Target: change in volume per atom of Li2S (antifluorite) equal to -16.5 % ± 0.8 %, varying the pressure. Method: PBE, run in VASP. Runs can be performed at 5, 10, 15 and 20 GPa, and at no other setting.

Starting at 5 GPa, the result is -9.6 %. With 15 GPa, the next run gives -20.8 %. This setting was chosen because the first run, made at the outermost available setting, gave a value above the target, which leaves settings on one side only. Assuming a straight line through the last two results, the target lies near 11.2 GPa. The run is made at the closest available setting, 10 GPa, and gives -16.0 %. The result lies within the tolerance, so the search ends here.

The following table lists each run described above, in the order performed.

<table>
<tr><th>pressure (GPa)</th><th>change in volume (%)</th></tr>
<tr><td>5</td><td>-9.6</td></tr>
<tr><td>15</td><td>-20.8</td></tr>
<tr><td>10</td><td>-16.0</td></tr>
</table>